### Determination of the pressure at which GaN (wurtzite) attains a target density

For GaN (wurtzite), the pressure giving a density of 6.28 g/cm³, with a tolerance of 0.01 g/cm³, was searched for. The calculations were carried out at the LDA level using CP2K 2026.2. For this search, computations are limited to the settings 0, 3, 6 and 9 GPa.

Initially, 0 GPa was used, and 6.19 g/cm³ was obtained. A value that is too low has been obtained up to this point. Since pressure raises the density, the setting 6 GPa is selected next, and the result is 6.37 g/cm³.

A linear estimate from the two most recent runs gives about 3.0 GPa. Since 3 GPa is the nearest available setting, it was used. The result was 6.29 g/cm³. This lies within the tolerance, and the search is ended.

The runs are summarized below in chronological order.

| pressure (GPa) | density (g/cm³) |
|---|---|
| 0 | 6.19 |
| 6 | 6.37 |
| 3 | 6.29 |